Selecting from crystals that contain bismuth by minimum direct gap

The task is to find, among 8 crystals that contain bismuth, a crystal whose minimum direct gap is 1.701 eV, to within 0.020 eV. Each candidate is calculated in turn with GLLB-SC in GPAW. Before these calculations, the structures had been relaxed with another method, r2SCAN+rVV10. For each candidate we already know the mean atomic mass, as the following table shows.

```
candidate          mean atomic mass (u)
GeBi3SbTe7 (P3m1)                   143
Bi3SbTe5Se (Cm)                     147
ScGeBi3S7 (P3m1)                     81
GeBiSbTe4 (C2/m)                    131
ScGeBi3Se7 (P3m1)                   108
ScGe2BiTe5 (P3m1)                   115
ScGeBi3Te7 (P3m1)                   136
Ge2Bi2Te5 (P-3m1)                   133
```

Earlier results for crystals that contain bismuth show that those with a higher mean atomic mass mostly have a smaller minimum direct gap, and this guides the choice of candidates.

Our first choice is ScGeBi3Te7, and its minimum direct gap turns out to be 1.390 eV. As the value falls short of the target, a crystal with a lower mean atomic mass is chosen next. This is ScGe2BiTe5, at 115 u, and the result is 1.170 eV. ScGe2BiTe5 does not behave as the rule of thumb predicts, since its result moved away from the target. So other factors besides the mean atomic mass play a part, and the search continues. As the value falls short of the target, a crystal with a lower mean atomic mass is chosen next. This is ScGeBi3S7, at 81 u, and the result is 1.715 eV. This matches the target within the tolerance, so this crystal is the one we were looking for.